This entry determines the biaxial strain in its plane at which the film height of PbI2 (single layer) reaches 3.78 Å, within 0.01 Å, using r2SCAN calculations in VASP. Runs exist for -1, -0.5, 0, +0.5 and +1 % only.

The search begins at -0.5 %, with a result of 3.75 Å.

This is too low. A single run does not show which way to go, so a second run is made at 0 %. It gives 3.73 Å.

Drawing a straight line through the two latest results puts the target near -1.25 %. At -1 %, the nearest setting, the result is 3.78 Å.

-1 % is the answer: it gives 3.78 Å, close enough to 3.78 Å, after three runs.